Searching over biaxial strain in the (0001) plane for a target density in BaLiP (P-62m)

Using PBE+D3(BJ) in SIESTA, I searched for the biaxial strain in the (0001) plane that brings the density of BaLiP (P-62m) to 3.755 g/cm³, within 0.006 g/cm³. The settings are limited to 0, +0.8, +1.6 and +2.4 %, so any run has to use one of them.

The first run, at 0 %, gave 3.875 g/cm³. The value so far is too high. Since stretching a crystal usually lowers its density, I moved to +1.6 %, which gave 3.796 g/cm³. The last two runs put the target at about +2.43 % on a straight line. At +2.4 %, the nearest available setting, I got 3.757 g/cm³. Since this lies within the tolerance, no further runs were needed. The search took three runs in total.